The target is a lattice parameter b of 4.34 Å (within 0.02 Å) for ZrTi2Si2Ge (Cmmm). Calculations with PBE in GPAW locate the required pressure. Runs are available at 0, 5, 10 and 15 GPa and at no intermediate values.

We start at 0 GPa and obtain 4.58 Å. The value so far is too high. Since pressure usually shortens the lattice parameters, the next run uses 10 GPa and gives 4.34 Å. This value is within the tolerance, and the search stops here after two runs.